The aim is to establish, by r2SCAN calculations in GPAW 26.7.0, the strain along [001] under uniaxial stress at which the transverse strain of Ir3Ge7 (Im-3m) equals 0.129 % to within 0.030 %. For this study, calculations are possible at -1, -0.5, +0.5 and +1 % and at no other setting.

At -1 % the result is 0.257 %. The value so far is too high. Since a crystal that is stretched in one direction usually shrinks across it, the next setting is -0.5 %, on the side this indicates. It gives 0.127 %. That lies within tolerance, and no further runs are needed. Interpolation between the runs suggests that 0.129 % exactly corresponds to about -0.508 %.